Which of the crystals of space group Cm has the wanted volume per atom?

Which of 9 crystals of space group Cm has a volume per atom of 15.1 Å³, within 0.6 Å³? We calculate the volume per atom with LDA in CP2K, one candidate at a time. The table below lists the mean atomic mass of each candidate, which is already known.

| candidate | mean atomic mass (u) |
|---|---|
| AlGaIn2S6 | 51.9 |
| AlIn3SbAsP2 | 78.8 |
| AlGaIn2N4 | 47.8 |
| BiSbCl | 122.1 |
| Al2In2AsN3 | 50.1 |
| ZnCd3Te2Se2 | 102.0 |
| Ga5InSb3As3 | 87.8 |
| GeSn2Te3Se | 110.3 |
| Al2Ga4SbAs2P3 | 58.1 |

Earlier results for crystals of space group Cm show that those with a higher mean atomic mass mostly have a larger volume per atom. We use this to guide the choice of the next candidate.

First, we calculate AlGaIn2S6. The result is 20.4 Å³. Since the result is above the target, we look for a lower mean atomic mass. AlGaIn2N4, at 47.8 u, gives 12.9 Å³. The value falls short of the target, so we go to a higher mean atomic mass. For Al2In2AsN3 (mean atomic mass 50.1 u), the result is 14.9 Å³. With a result this close to 15.1 Å³, this crystal is the answer, found after three runs.